**Finding the pressure that gives SiO2 (P3_221) a chosen density**

For SiO2 (P3_221), the density should reach 2.77 g/cm³, within 0.04 g/cm³. The task is to find the pressure at which this happens. Each run is a PBE calculation in GPAW. Results can be computed for 0, 5, 10 and 20 GPa, but not for any other setting.

The first run, at 0 GPa, gives 2.48 g/cm³. So far the result is too low. Since pressure raises the density, the next setting should be 10 GPa. The run with 10 GPa gives 3.00 g/cm³. I drew a straight line through the last two results. It meets the target at about 5.6 GPa. The nearest setting is 5 GPa, which gives 2.78 g/cm³. This value is close enough to 2.77 g/cm³. No further runs are needed.